# Screening crystals that contain oxygen for a given mean nearest-neighbour distance

Using PBEsol in GPAW 26.7.0, the mean nearest-neighbour distance is calculated for candidates from a set of 15 crystals that contain oxygen, one after another, until one reaches 2.0697 Å within 0.0300 Å. Each candidate's mean atomic mass is known beforehand and appears in the following table.

| candidate | structure | mean atomic mass (u) |
|---|---|---|
| PdRhO2 | R-3m | 60.33 |
| WGe4SnO8 | P2/m | 51.50 |
| VInO4 | C2/m | 38.29 |
| Sr3SO2 | P-3m1 | 54.49 |
| ZnCdO2 | I4_1/amd | 52.45 |
| SrTiO3 | I4/m | 36.70 |
| ZrSiO4 | Cmmm | 30.55 |
| BaSrZnTeO6 | F-43m | 51.39 |
| TaVO4 | Cmc2_1 | 49.31 |
| Mg3WO6 | R-3 | 35.27 |
| CaHfTiPbO6 | Pm | 56.96 |
| TaClO2 | P4/mmm | 62.10 |
| Mg4Se3O | Pm-3m | 43.77 |
| CrPbO4 | Cmmm | 53.87 |
| TiPbSeO2 | P4mm | 73.21 |

The choice is guided by earlier results for crystals that contain oxygen, in which a higher mean atomic mass was mostly accompanied by a larger mean nearest-neighbour distance.

The calculation for VInO4, the first candidate, gives 1.7706 Å. Because the last result is too low, the search moves to a crystal with a higher mean atomic mass, namely WGe4SnO8 (51.50 u). The result is 1.9675 Å. The last two results, joined by a straight line, indicate a mean atomic mass of about 58.36 u. The next candidate is therefore CaHfTiPbO6, whose mean atomic mass of 56.96 u is closest, and the calculation gives 2.0180 Å. Drawing a straight line through the two most recent results points to a mean atomic mass near 62.55 u. Among the crystals left, TaClO2, at 62.10 u, is nearest, and its result is 2.0660 Å. This crystal meets the target of 2.0697 Å within the tolerance, and the search ends after four runs.